Screening crystals that contain phosphorus for a target minimum direct gap

Here we search 12 crystals that contain phosphorus for a minimum direct gap of 0.9 eV, allowing 0.1 eV either way. Every calculation is a PW91 run in Elk, made for one candidate before moving on. The crystal structures had been relaxed beforehand with PBEsol.

For every candidate the mean atomic mass is known beforehand, as listed here.

```
candidate,mean atomic mass (u)
AlInP2 (P3m1),50.9
GaP (zinc blende),50.3
Al3SbAsP (P3m1),51.4
Na3P (P6_3/mmc),25.0
Al3As2P (P3m1),43.6
SrZn2P2 (P-3m1),56.1
CaCd2P2 (P-3m1),65.4
BP (wurtzite),20.9
GaP (wurtzite),50.3
AlBP2 (P3m1),24.9
GaAlP2 (P3m1),39.7
BP (zinc blende),20.9
```

For crystals that contain phosphorus, earlier results indicate that the minimum direct gap is mostly smaller where the mean atomic mass is higher. We let this steer the search.

For the first candidate, GaP (wurtzite), we obtain a minimum direct gap of 1.4 eV. Since the value is too high, we choose SrZn2P2, with a higher mean atomic mass of 56.1 u, and obtain 0.9 eV. So this is the crystal we were seeking, and no further candidates need be examined.